### Finding a crystal with a chosen formation energy among crystals of space group C222

This entry searches 11 crystals of space group C222 for a formation energy of -0.73 eV/atom. A deviation of 0.10 eV/atom is accepted. Each candidate is calculated in turn with SevenNet-0 in SevenNet. The mean nearest-neighbour distance of every candidate is known from earlier calculations. It is listed below.

| candidate | mean nearest-neighbour distance (Å) |
|---|---|
| Ti3NbO8 | 1.9681 |
| Zr2HfTiO8 | 2.0319 |
| NiAuSn8 | 2.7471 |
| AlGa2As3 | 2.4819 |
| Al4Ga2As4PN | 2.2560 |
| HfTi3O8 | 1.9577 |
| Ga3Ge2BiS8 | 2.4744 |
| Zr2HfGeO8 | 2.0046 |
| Hf2CoNi3Si4 | 2.3779 |
| AuPtSn8 | 2.8420 |
| CoAuSn8 | 2.7189 |

For crystals of space group C222, the mean nearest-neighbour distance and the formation energy tend to rise together. A larger mean nearest-neighbour distance usually means a higher formation energy. The search uses this pattern.

First, Ti3NbO8 is calculated. It gives -2.94 eV/atom. A result that is too low calls for a larger mean nearest-neighbour distance. The candidate Ga3Ge2BiS8 has 2.4744 Å. It yields -0.26 eV/atom. The last two results, joined by a straight line, suggest a mean nearest-neighbour distance of about 2.3856 Å. Among those left, Hf2CoNi3Si4 (2.3779 Å) is closest, and it gives -0.78 eV/atom. With this result the search is complete after three runs. This crystal is the answer.